I looked for the strain along [1-100] under uniaxial stress that brings the band gap of W2TeS3 (P3m1) to 1.80 eV, within 0.01 eV, using PBE0@PBE in GPAW. The atomic positions and cells were relaxed with rev-vdW-DF2 first, and the calculations here were run on those structures. We can only run at -1, -0.5, 0, +0.5 and +1 %, which means the closest match among those is the best we can report.

The first run, at 0 %, gives 1.71 eV. That's too low, and from one run there's no telling which way to go, so the second run is at +0.5 %. It gives 1.66 eV. A straight line through the last two runs hits the target at about -0.90 %. The nearest setting available is -1 %, which gives 1.80 eV. That meets the target: -1 % gives 1.80 eV, against 1.80 eV, after three runs.